The task is to find, among 12 films that contain selenium, a crystal with an ionisation energy of 6.40 eV, give or take 0.06 eV. We compute the candidates one by one with LDA in VASP 6.6.1. All crystal structures had been relaxed with PBEsol before these calculations.

Earlier calculations give the band gap of each candidate. They are listed below.

| candidate | crystal structure | film | band gap (eV) |
|---|---|---|---|
| MgZnSe2(11-20) | P3m1 | 4.1 Å | 2.80 |
| Cd5Te4Se(010) | R3m | 9.1 Å | 1.29 |
| Pb5SeS4(010) | Immm | 11.9 Å | 0.97 |
| Ca3Mo3Se4O8(001) | – | 8 Å, Se at the surface | 0.92 |
| Th5Si5Se4O16(110) | – | 13 Å, Se at the surface | 1.50 |
| Pb5TeSe2S2(100) | I4mm | 8.6 Å | 0.69 |
| ZnCd2SeS2(100) | I-4m2 | 6.1 Å | 1.44 |
| Ge3TeSeS(11-20) | P3m1 | 9.9 Å | 0.54 |
| Sb4Te3Se3(010) | C2/m | 8.3 Å | 0.82 |
| HgSe(10-10) | P3_121 | 13.5 Å | 0.84 |
| Zn2SeS(11-20) | P3m1 | 7.8 Å | 2.33 |
| Sn3Te2Se(10-10) | P-3m1 | 7.6 Å | 0.38 |

In films that contain selenium, a higher ionisation energy mostly goes with a larger band gap, according to earlier results. This guides the search.

The search begins with Ca3Mo3Se4O8(001). The result is 5.93 eV. Too low. Next is Th5Si5Se4O16(110), whose band gap is larger, at 1.50 eV. The result is 5.66 eV. The result for Th5Si5Se4O16(110) moved away from the target, against the rule of thumb. So the band gap is not all that counts. We continue. Since the result is too low, the next candidate has a larger band gap: Zn2SeS(11-20), at 2.33 eV, giving 6.20 eV. The linear estimate is a band gap of about 2.64 eV. The closest remaining candidate is MgZnSe2(11-20), at 2.80 eV, which gives 6.43 eV. That is the crystal we were after. The search ends.